## Surface energy across films that contain tantalum: finding a match to the target

Among 12 films that contain tantalum, I looked for one with a surface energy of 0.52 J/m² (within 0.10 J/m²), calculating the candidates one after another with PBEsol in Quantum ESPRESSO. From earlier calculations, the mean nearest-neighbour distance of each candidate is already known:

```
candidate      crystal structure    film  mean nearest-neighbour distance (Å)
Ta2MoSi6(001)               C222   6.5 Å                               2.5553
Ta2AsP(100)                 Imm2  10.1 Å                               2.4876
TaAgO3(11-20)               R-3c  10.9 Å                               1.9877
TaVO5(010)                P2_1/m   5.6 Å                               1.7736
TaW2C3(11-20)              P-6m2   7.3 Å                               2.1083
TiTaO4(110)               I4_1md   7.1 Å                               1.9011
TaNbO5(010)               P2_1/m   9.6 Å                               1.8842
LiTaO3(11-20)                R3c   5.1 Å                               1.8565
Ta2NbCN2(010)               Amm2  13.7 Å                               2.0602
TaNbN2(11-20)              P-6m2   8.9 Å                               2.1022
TaNbRu2(110)              P4/mmm  10.7 Å                               2.6331
Ta2VN3(10-11)              P-62m   9.6 Å                               1.9595
```

In earlier results for films that contain tantalum, those with a larger mean nearest-neighbour distance have mostly had a higher surface energy as well, and this guides the choice here.

The search begins with Ta2VN3(10-11), for which the surface energy is 2.66 J/m². Being too high, this calls for a candidate with a mean nearest-neighbour distance that is smaller. TaVO5(010), at 1.7736 Å, gives 0.56 J/m². Since this meets the target value 0.52 J/m², the search is finished.